This section searches 16 crystals of space group Imm2 that contain oxygen for one with a band gap of 3.762 eV, to within 0.200 eV. Candidates are calculated one at a time with PBEsol in GPAW 26.7.0.

For each candidate, the formation energy is already known from earlier calculations. These values are listed below.

```
candidate,formation energy (eV/atom)
HfTiPb2O6,-2.4526
Hf2TiVO8,-3.0574
Hf2Pb4Sb2O13,-2.0089
NbVIr2O8,-1.7391
HfSiGeSnO8,-2.3249
HfTiSiGeO8,-2.6908
CaZrAl2O6,-3.1644
TaNbV2O8,-2.5975
CaHfAl2O6,-3.1564
BaSn2PbO6,-1.8823
HfAl2Cu2SnO8,-2.0143
BaSrZr2O6,-3.3755
BaHfAl2O6,-2.9953
SiGe2SnO8,-1.9361
RbLaCuO3,-1.8344
NbFeIr2O8,-1.4622
```

Earlier results for crystals of space group Imm2 that contain oxygen indicate that a higher formation energy mostly goes together with a smaller band gap. The choice of candidates was based on this.

As a starting point, Hf2Pb4Sb2O13 is calculated, giving a band gap of 1.395 eV. Since the result lies below the target, the next candidate should have a lower formation energy. This is BaHfAl2O6, with -2.9953 eV/atom, and its calculation gives 3.790 eV. The result agrees with the target of 3.762 eV within the tolerance, and the search among the crystals ends here.